**Selecting a crystal by volume per atom from crystals of space group P4/mmm**

Which of 10 crystals of space group P4/mmm has a volume per atom of 13.536 Å³, within 0.200 Å³? The volume per atom is calculated with SevenNet-0+D3(BJ) in SevenNet, one candidate at a time.

The mean atomic mass of each candidate is already known:

| candidate | mean atomic mass (u) |
|---|---|
| BaSrZr2O6 | 50.34 |
| MgSc2ZrO6 | 30.14 |
| BaSrHf2O6 | 67.79 |
| NaZr2BiO6 | 51.04 |
| BaHfSO2 | 75.98 |
| Ba2TiSnO6 | 53.72 |
| BaCaTi2O6 | 36.91 |
| ZrAl2PbO6 | 44.84 |
| Ce3ZrO8 | 53.30 |
| BaSrF4 | 50.16 |

Earlier results for crystals of space group P4/mmm show that those with a higher mean atomic mass mostly have a larger volume per atom. This guides the choice among the candidates. Starting with ZrAl2PbO6, the result is 10.323 Å³. This is too low, so the next candidate has a higher mean atomic mass: BaSrHf2O6, at 67.79 u. It gives 14.287 Å³. The result is too high. A crystal with a lower mean atomic mass follows, Ba2TiSnO6 at 53.72 u, and gives 13.632 Å³. This crystal meets the target of 13.536 Å³ within the tolerance and is the one that was looked for.